Screening crystals of space group Pm for a target effective hole mass

Using GPAW with PBEsol, candidates from 12 crystals of space group Pm are calculated one by one until one has an effective hole mass of 0.603 mₑ within 0.080 mₑ. Each candidate's minimum direct gap, known from earlier calculations, is shown in the table.

| candidate | minimum direct gap (eV) |
|---|---|
| Mg2Zn2TeSe3 | 1.4 |
| Si9Ge7 | 0.5 |
| TaNbV2O10 | 1.4 |
| Si8GeSnC10 | 1.0 |
| ZnCd3S4 | 1.1 |
| Zn2Pb2Se3S | 0.9 |
| Al8SbAs7 | 1.2 |
| La8Se3S3N4 | 1.5 |
| Cd3HgSeS3 | 0.4 |
| LaScInBiO6 | 2.0 |
| La2Lu2N3F3 | 2.0 |
| CdZnS2 | 1.2 |

The choice is guided by earlier results for crystals of space group Pm: where the minimum direct gap is larger, the effective hole mass is mostly larger too.

First up: TaNbV2O10, with an effective hole mass of 2.153 mₑ. Too high. Turning to a smaller minimum direct gap, the next candidate is Cd3HgSeS3 (0.4 eV), which gives 0.152 mₑ. From the last two results, a straight line points to a minimum direct gap near 0.6 eV. Running Si9Ge7, at 0.5 eV, gives 0.157 mₑ. Since the result falls short of the target, Zn2Pb2Se3S follows, with a larger minimum direct gap of 0.9 eV, and yields 0.587 mₑ. That matches the target of 0.603 mₑ, so this is the crystal the search was looking for. Total: four runs.